To find, among 12 films with (100) faces that contain oxygen, the one with an electron affinity of 3.05 eV, within 0.10 eV, I calculated the candidates one by one using HSE06@PBE in GPAW. The crystal structures themselves had been relaxed beforehand with LDA.

Each candidate's band gap was already available from earlier calculations, and the table below lists them.

| candidate | crystal structure | film | band gap (eV) |
|---|---|---|---|
| Ga3InO6(100) | – | 12 Å, In at the surface | 3.869 |
| SiGeN2O(100) | P2_1 | 19.1 Å | 4.755 |
| Li2HfO3(100) | C2/m | 4.7 Å | 5.933 |
| Al2O3(100) | C2/m | 11.4 Å | 6.341 |
| YBiTeO2(100) | I4mm | 7.8 Å | 1.955 |
| AlGaO3(100) | C2/m | 11.5 Å | 5.154 |
| ZrHfO4(100) | Pmmn | 3.5 Å | 5.494 |
| SnSiO4(100) | P-42_1m | 6.7 Å | 3.752 |
| ZrO2(100) | Pca2_1 | 10.4 Å | 5.461 |
| SnO2(100) | I4_1/amd | 4.0 Å | 3.566 |
| ZrSi3O8(100) | Cmmm | 8.9 Å | 3.999 |
| Mg2ZnO3(100) | P2_1/m | 5.1 Å | 2.625 |

For films with (100) faces that contain oxygen, earlier results show the band gap and electron affinity mostly move in opposite directions: where the band gap is larger, the electron affinity is mostly smaller. That guided the choice. The search began with SnSiO4(100), at 5.25 eV. This was too high, which called for a larger band gap. I chose Li2HfO3(100) at 5.933 eV, and the result was 1.11 eV. A linear estimate from the last two results gives a band gap of roughly 4.911 eV, so I took SiGeN2O(100), the nearest of those left at 4.755 eV, and got 2.98 eV. This is therefore the crystal the search was meant to find, reached after three runs.